Among 12 crystals of space group Cmcm that contain silver, which has a mean nearest-neighbour distance of 2.81 Å? We accept a deviation of 0.05 Å. The mean nearest-neighbour distance comes from PBEsol calculations in VASP, one candidate at a time.

We already have the mean atomic mass for all candidates. The table lists it.

```
candidate   mean atomic mass (u)
CuAgSe                      83.5
CaAg                        74.0
Ag2AuBr3                   108.7
SrAgPO4                     41.5
KAgO2                       44.7
K2AgP                       54.3
CdAgAsO4                    51.3
CsAg2I3                    121.6
CsAg2BrCl2                  83.2
CaAgPO4                     34.7
MgAgPO4                     32.4
LiAgS                       49.0
```

Earlier results on crystals of space group Cmcm that contain silver show mean atomic mass and mean nearest-neighbour distance rising together in most cases. So a higher mean atomic mass points to a larger mean nearest-neighbour distance.

Starting with SrAgPO4, we obtain 1.79 Å. The result falls short of the target, so a higher mean atomic mass is needed. Ag2AuBr3 has 108.7 u and gives 2.69 Å. A linear estimate from the last two points gives a mean atomic mass of about 117.7 u. Of those left, CsAg2I3 comes nearest, with 121.6 u. It gives 2.98 Å. No crystal was found. Judging by the results and the search rule, the wanted mean atomic mass lies between 108.7 u and 121.6 u. Every untried candidate falls outside this window. The nearest value came from Ag2AuBr3, with 2.69 Å.